Looking through crystals that contain lithium for a set value of elastic constant C12

Which of these 12 crystals that contain lithium reaches an elastic constant C12 of 95 GPa, within 3 GPa? We find out by running PET-MAD-S 1.6 in UPET on one candidate after another. For reference, these are the volumes per atom of the candidates from earlier calculations.

| candidate | volume per atom (Å³) |
|---|---|
| NaLiCo2O4 (R-3m) | 8.63 |
| LiCu4Bi2P (P4/mmm) | 21.07 |
| Li2MgGa (P6_3/mmc) | 18.89 |
| Li2AlPd (F-43m) | 14.06 |
| LiYS2 (R-3m) | 20.42 |
| LiZnC12 (P6/mmm) | 12.44 |
| LiSn2As2 (R-3m) | 23.54 |
| LiMg7 (Im-3m) | 22.00 |
| LiCdPdSn (F-43m) | 17.49 |
| Li2WGeO6 (P4/m) | 10.06 |
| Li7Mg (Im-3m) | 21.12 |
| Li2MgCd (P6_3/mmc) | 21.04 |

Earlier results give a guide for crystals that contain lithium: when the volume per atom is larger, the elastic constant C12 is mostly lower.

First up is Li7Mg, with an elastic constant C12 of 13 GPa. The value is too low. Going to a smaller volume per atom, the next candidate is NaLiCo2O4 at 8.63 Å³, giving 97 GPa. That is within the tolerance, so the search is over.